# Screening crystals of space group Cm by band gap

We searched 12 crystals of space group Cm for a band gap of 1.862 eV within 0.100 eV, running r2SCAN in the unnamed plane-wave code on one candidate at a time. Before these calculations, the crystal structures were relaxed with PBE.

Below is the mean atomic mass of each candidate, which was known before the search.

| candidate | mean atomic mass (u) |
|---|---|
| Sc2TaNbAgAu | 111.43 |
| MgHgS2 | 72.25 |
| AlGaIn3P3N2 | 56.21 |
| Al3Ga2BN6 | 26.27 |
| MgZn2O3 | 33.84 |
| Na4SiGeS6 | 32.09 |
| YScGa2N4 | 41.17 |
| HfPbO3 | 86.74 |
| Y2TaNO8 | 41.73 |
| Al3InSb2P2 | 62.65 |
| Al2Ga3InN6 | 38.50 |
| LuZrAuPt3 | 174.73 |

Among crystals of space group Cm, earlier results had shown that the band gap was mostly smaller where the mean atomic mass was higher. We used this to pick candidates.

1. The band gap of YScGa2N4, the first candidate, was 1.709 eV.
2. The result was below the target, so MgZn2O3 came next, at a lower mean atomic mass of 33.84 u. It gave 1.888 eV.

It met the target of 1.862 eV, so no further crystals were examined.